Picking one of the crystals of two elements by its band gap

The goal is a band gap of 1.141 eV, within 0.100 eV, among 14 crystals of two elements. The candidates are calculated one by one with rVV10 in the unnamed plane-wave code. The mean atomic mass is already known for every candidate and is listed below.

| candidate | mean atomic mass (u) |
|---|---|
| Hf3Te2 (I4/mmm) | 158 |
| TlF (rock salt) | 112 |
| Mn3Sn (P6_3/mmc) | 71 |
| GeS2 (Ibam) | 46 |
| MnI2 (C2/m) | 103 |
| CS2 (Pbcn) | 25 |
| CdCl2 (R-3m) | 61 |
| BP (zinc blende) | 21 |
| TiO2 (Fd-3m) | 27 |
| BN (rock salt) | 12 |
| SnO (wurtzite) | 67 |
| GeSe (R3m) | 76 |
| MoSe2 (CdI2 type) | 85 |
| PbSe (Cmcm) | 143 |

Since earlier results for crystals of two elements show that those with a higher mean atomic mass mostly have a smaller band gap, we let the mean atomic mass guide which candidate comes next.

A first calculation for PbSe gives a band gap of 0.714 eV. Below target. A candidate with a lower mean atomic mass is taken: MnI2, mean atomic mass = 103 u, giving 1.204 eV. This is the crystal we were looking for, so the search ends here, after two runs.